We looked for a crystal with a minimum direct gap of 2.885 eV, within 0.200 eV, among 13 crystals that contain potassium. Each candidate was calculated in turn with LDA in FLEUR. All structures used here had first been relaxed with PBE.

Already known for all candidates was the mean atomic mass, as shown in the following table.

<table>
<tr><th>candidate</th><th>mean atomic mass (u)</th></tr>
<tr><td>K3Sb (P6_3/mmc)</td><td>59.76</td></tr>
<tr><td>K2SiF6 (Fm-3m)</td><td>24.47</td></tr>
<tr><td>KLaTeS (R3m)</td><td>84.42</td></tr>
<tr><td>KZr2BiO6 (P4/mmm)</td><td>52.65</td></tr>
<tr><td>K6IBrO2 (P4/mmm)</td><td>47.34</td></tr>
<tr><td>KNbO3 (Amm2)</td><td>36.00</td></tr>
<tr><td>KLaTi2O6 (Amm2)</td><td>36.97</td></tr>
<tr><td>KLaMgWO6 (F-43m)</td><td>48.21</td></tr>
<tr><td>KYS2 (R-3m)</td><td>48.03</td></tr>
<tr><td>KScTeS (R3m)</td><td>60.93</td></tr>
<tr><td>CsKF2 (P4/mmm)</td><td>52.50</td></tr>
<tr><td>KBiO2 (R-3m)</td><td>70.02</td></tr>
<tr><td>KLaMgTeO6 (F-43m)</td><td>42.59</td></tr>
</table>

The selection was guided by earlier results for crystals that contain potassium, in which the minimum direct gap was mostly smaller where the mean atomic mass was higher.

1. The first candidate was K2SiF6, whose minimum direct gap came out at 6.841 eV.
2. This was too high, so a crystal with a higher mean atomic mass was taken next: KScTeS, whose mean atomic mass was 60.93 u. It gave 1.219 eV.
3. A straight line through the last two results put the target at a mean atomic mass of about 50.13 u. Of the candidates left, KLaMgWO6 came nearest, at 48.21 u, and it gave 2.535 eV.
4. A linear estimate from the last two results placed the target near a mean atomic mass of 44.83 u. The closest remaining candidate was KLaMgTeO6, with 42.59 u, which gave 2.116 eV.
5. Against expectation, the result for KLaMgTeO6 lay further from the target, showing that the mean atomic mass was not all that counted. Further candidates followed. Since the result was too low, the search moved to KNbO3, a crystal with a lower mean atomic mass of 36.00 u. Its value was 3.005 eV.

This crystal was therefore the one sought, and the search ended after five runs.